## Tuning the mean nearest-neighbour distance of AlSb (zinc blende) by biaxial strain in the (001) plane

The question for AlSb (zinc blende) is which biaxial strain in the (001) plane puts its mean nearest-neighbour distance at 2.695 Å, allowing 0.001 Å either way. We find out with TPSS calculations in VASP 6.6.1. Calculations were possible only at -0.8, 0, +0.8 and +1.6 %.

Our first run is at 0 %, and it comes out at 2.688 Å. The value so far is too low. Since stretching a crystal usually moves its atoms apart, the next setting should lie on the side that corrects this, so we try +1.6 %, which gives 2.703 Å.

Going by a straight line through the last two runs, the target lies at about +0.75 %. So the next run is at +0.8 %, the nearest possible setting, which gives 2.696 Å. Since the result now agrees with the target within the tolerance, no further runs are needed.